### Finding the biaxial strain in the (001) plane at which Zn2SiO4 (I-42d) reaches a target strain normal to the plane

In this protocol the biaxial strain in the (001) plane is varied until the strain normal to the plane of Zn2SiO4 (I-42d), calculated with PET-OMat-S in UPET, matches −1.372 % within 0.200 %. Within the present set of calculations, the setting can take only the values -1.5, -0.75, +0.75 and +1.5 %, and values in between are not accessible.

The search opens with a run at −0.75 %, which gives 1.020 %. As the current result is too high and a crystal that is stretched in a plane usually gets thinner across it, the search continues on the side this indicates, with +1.5 %. That run gives −1.946 %. Fitting a straight line to the last two results suggests a setting of about +1.06 %. The run at +0.75 %, which is closest to this estimate, gives −0.983 %. The target of −1.372 % is bracketed by the results for +0.75 % and +1.5 %, two neighbouring settings, but both remain outside the tolerance. Of the two, +0.75 % comes closest with −0.983 %. Linear interpolation suggests that the target would be met at about +1.05 %.